Target: band gap of 1.0 eV, tolerance 0.1 eV. Candidates: 11 crystals of two elements. Method: MS2. Program: GPAW. Calculations are made one candidate at a time. The crystal structures were relaxed beforehand with r2SCAN. Known values of mean atomic mass for all candidates:

```
candidate    structure  mean atomic mass (u)
Si7Ge            P-4m2                  33.7
BN           rock salt                  12.4
Ir3Pb       Cu3Au type                 196.0
SnC          rock salt                  65.4
AlP        zinc blende                  29.0
SiO2              C2/m                  20.0
Ta5Ge3          I4/mcm                 140.3
Si7Ge             R-3m                  33.7
TaCu              R-3m                 122.2
Li3Sb            Fm-3m                  35.6
TiO2          fluorite                  26.6
```

Among crystals of two elements, a higher mean atomic mass has mostly gone with a smaller band gap in earlier results. The next candidate is chosen on this basis. For BN, the first crystal calculated, the band gap comes out as 1.4 eV. The value is too high. TiO2, with its higher mean atomic mass of 26.6 u, is calculated next and yields 1.6 eV. TiO2 moves the result in the wrong direction. The rule based on mean atomic mass does not hold in this case, and the search is continued. Since the value exceeds the target, the search moves to a higher mean atomic mass. Li3Sb, at 35.6 u, gives 0.9 eV. This crystal is the one sought, and the search ends.